# Crystals that contain cobalt screened by mean nearest-neighbour distance

Among 14 crystals that contain cobalt, one with a mean nearest-neighbour distance of 2.608 Å, within 0.010 Å, was sought. Each candidate was calculated in turn with r2SCAN in GPAW 26.7.0. Known values of mean atomic mass for the candidates are listed below.

```
candidate              mean atomic mass (u)
CaCo2Se4 (spinel)                      67.7
CoAgSn2 (P-3m1)                       101.1
MnCo (WC type)                         56.9
CoPtSi (P6_3/mmc)                      94.0
TaCo2Ru (P4/mmm)                      100.0
CoPdSn2 (P-3m1)                       100.7
HfCoNiSi2 (Cccm)                       70.5
ZrCo (CsCl type)                       75.1
TaCo2Ir (P4/mmm)                      122.8
TiNb2CoCu6 (P4mm)                      67.4
In2Co6CN (Fm-3m)                       60.9
CoRuSi2 (P4/mmm)                       54.0
NbCo6Si2Ge4 (P-6m2)                    61.0
TiCoSi (half-Heusler)                  45.0
```

Among crystals that contain cobalt, a higher mean atomic mass mostly went with a larger mean nearest-neighbour distance in earlier results, and the search made use of this. The first candidate was TaCo2Ir, with a mean nearest-neighbour distance of 2.629 Å. Being too high, this pointed to a crystal with a lower mean atomic mass. The choice was CoAgSn2, with 101.1 u, and it gave 2.617 Å. The search ended here, since this crystal was the one being looked for.